**Finding the thickness of a film with (100) faces at which RuS2 (Pnnm) has a desired surface energy**

To establish the thickness of a film with (100) faces at which the surface energy of RuS2 (Pnnm) equaled 2.114 J/m² to within 0.005 J/m², a series of PBEsol calculations was run in GPAW 26.7.0. Only the settings 4.5, 6.8, 9 and 11.3 Å were available for the calculations.

At 4.5 Å, the initial run resulted in 2.185 J/m². An extreme setting was used first, and its result was too high. This left settings on one side only. Of these, 6.8 Å was calculated next, with a result of 2.113 J/m². The result was accordingly accepted as matching the target of 2.114 J/m², and the search was stopped.